Here it is shown how the biaxial strain in the (0001) plane can be found at which the density of Cd2TeS (P3m1) equals 5.272 g/cm³ to within 0.010 g/cm³. Each run is a calculation with PBEsol in CP2K 2026.2. Runs are restricted to a fixed set of settings, namely 0, +1.5, +3 and +4.5 %.

At +3 %, the first run gives 5.187 g/cm³. So far the result is too low. It is known that stretching a crystal usually lowers its density. Accordingly, +1.5 % is tried next, and 5.270 g/cm³ is obtained. This meets the target: at +1.5 %, a value of 5.270 g/cm³ is obtained.